This entry tracks a search for the pressure that brings the band gap of ZnSnO2 (P4mm) to 1.351 eV, within 0.070 eV, using PBE+D3(BJ) calculations in Quantum ESPRESSO 7.5. Bear in mind that we can only look at 0, 2, 4 and 6 GPa, since those are the settings for which runs can be done here.

A first calculation at 0 GPa yields 1.500 eV. The first run sat at one end of the available settings and its value came out too high. That leaves only the settings on one side, so the next run uses 4 GPa, which gives 0.839 eV. With the target bracketed by 0 GPa and 4 GPa, the next setting is 2 GPa, between them. The result is 1.132 eV. Here the available settings are simply too coarse. The target of 1.351 eV falls between neighbouring settings 0 GPa and 2 GPa, and neither result is within the tolerance. Interpolating in a straight line gives about 0.8 GPa. The closest actual result is 1.500 eV, for 0 GPa.

For reference, here are the runs from this entry in the order in which they were done.

```
pressure (GPa)  band gap (eV)
0                       1.500
4                       0.839
2                       1.132
```